Screening crystals that contain aluminium for a given band gap

Which of 16 crystals that contain aluminium has a band gap of 4.694 eV, within 0.200 eV? To answer this, the band gap is computed with r2SCAN, using Quantum ESPRESSO, for one candidate at a time. Before these calculations, the structures had been relaxed with PBEsol.

For all candidates, the mean atomic mass is available in advance, as shown below.

```
candidate	mean atomic mass (u)
ScAlCdPt (F-43m)	94.9
Sc3AlN4 (Pm-3m)	27.2
LaSc2AlO6 (R3)	35.2
MnAlCo2 (Heusler)	49.9
Ti2AlFeO6 (R-3)	27.5
LaAlO3 (R-3c)	42.8
AlWN2 (P3m1)	59.7
Al2WMoN4 (P3m1)	48.7
LaScAl2O6 (I-42m)	33.4
Al2O3 (R3m)	20.4
Al2PN (P3m1)	24.7
Zr2AlC (P6_3/mmc)	55.4
YAlO3 (Imma)	32.8
YAlO3 (Pnma)	32.8
AlW3C2 (P6_3/mmc)	100.4
YAl4N5 (R-3m)	26.7
```

Earlier results for crystals that contain aluminium show that those with a higher mean atomic mass mostly have a smaller band gap. This guides the choice of candidates.

For the first candidate, LaSc2AlO6, the calculated band gap is 5.110 eV.

The result lies above the target, so the search turns to LaAlO3, whose mean atomic mass of 42.8 u is higher. Its calculated value is 4.571 eV.

This is close enough to the target of 4.694 eV, and the search among the crystals ends here.